**Screening crystals of two elements for a target minimum direct gap**

We look among 15 crystals of two elements for one with a minimum direct gap of 5.2 eV, within 0.2 eV. The candidates are calculated one after the other with HSEsol, using VASP 6.6.1. All structures had first been relaxed with PBEsol, and the calculations were then done on them.

As a guide, the table below shows the mean atomic mass of each candidate, known beforehand.

| candidate | structure | mean atomic mass (u) |
|---|---|---|
| ZrO2 | I4_1/amd | 41.1 |
| Sb2O3 | Pccn | 58.3 |
| BeH2 | rutile | 3.7 |
| GeO2 | I4_1/amd | 34.9 |
| IrAs2 | P2_1/c | 114.0 |
| GeO2 | P3_121 | 34.9 |
| BeS | zinc blende | 20.5 |
| MgH2 | rutile | 8.8 |
| SiGe | Pmma | 50.4 |
| PbSe | zinc blende | 143.1 |
| SiGe15 | Pm | 69.8 |
| TiO2 | P4_2/mnm | 26.6 |
| Al2O3 | R-3c | 20.4 |
| SrCl2 | Pnnm | 52.8 |
| Li2S | antifluorite | 15.3 |

Within crystals of two elements, earlier calculations suggest that a higher mean atomic mass usually comes with a smaller minimum direct gap. That tendency guides which candidate is tried next.

The first candidate is TiO2, whose minimum direct gap comes out as 3.3 eV.

That is too low, so the next candidate is a crystal with a lower mean atomic mass: MgH2, whose mean atomic mass is 8.8 u. It gives 5.6 eV.

From the last two results, a straight line suggests a mean atomic mass of about 11.9 u. The remaining candidate closest to this is Li2S (15.3 u), giving 5.3 eV.

This crystal meets the requirement, and the search is complete.